### Matching a wanted minimum direct gap among crystals that contain oxygen

Among 11 crystals that contain oxygen, we look for one with a minimum direct gap of 3.4 eV, within 0.1 eV. The minimum direct gap is calculated with PBEsol in Quantum ESPRESSO 7.5 for one candidate after another.

Below is the formation energy of each candidate, taken from earlier calculations.

```
candidate,structure,formation energy (eV/atom)
LiTaO3,R-3c,-2.78
NaAuRe2O8,I-4,-1.42
PbSb2O6,P-31m,-1.44
Sr2HfTiO6,Fm-3m,-3.35
Mg4SiSnO8,C2/m,-2.54
GaIn3Cu4O8,C2/m,-1.21
Al3InO6,C2/m,-2.62
SiP2O7,P6_3/m,-2.42
Li2TaNbO6,P4/mmm,-2.55
BaSrZrTiO6,Pmmm,-3.30
BaCaHf2O6,I-42m,-3.44
```

Earlier results for crystals that contain oxygen show that those with a higher formation energy mostly have a smaller minimum direct gap. We use this to guide the choice.

The search opens with GaIn3Cu4O8. Its minimum direct gap is 0.6 eV.

The value lies below the target. Moving to a lower formation energy, we calculate LiTaO3, whose formation energy is -2.78 eV/atom, and get 3.4 eV.

The search is finished, since this crystal comes close enough to 3.4 eV. It took two runs.